Screening crystals of space group Fm-3m for a target transverse speed of sound

We search 14 crystals of space group Fm-3m for one with a transverse speed of sound of 3.612 km/s, give or take 0.080 km/s, running PBEsol in Quantum ESPRESSO for one candidate at a time. The table lists the volume per atom of every candidate, taken from earlier calculations.

```
candidate  volume per atom (Å³)
Ba2SnPbO6                 14.87
Cs2NaYCl6                 30.25
Li3Sb                     17.04
CrW3                      14.65
Ba2TaGaO6                 12.94
CaGe2PbO6                 10.92
BaSrNb2O6                 13.28
Cr3W                      12.36
Ca2RuH6                   10.03
Cs2RbInF6                 20.89
NbVIr6                    14.15
Sr6GeO8                   16.49
Cu6AuPt                   12.49
KBa2BrO6                  14.88
```

Earlier results for crystals of space group Fm-3m show that those with a larger volume per atom mostly have a lower transverse speed of sound. This guides the choice of candidates. KBa2BrO6 goes first, with a transverse speed of sound of 2.711 km/s. Below target, so a smaller volume per atom is next: Ca2RuH6 (10.03 Å³) gives 3.573 km/s. Target reached: Ca2RuH6 gives 3.573 km/s, after two runs.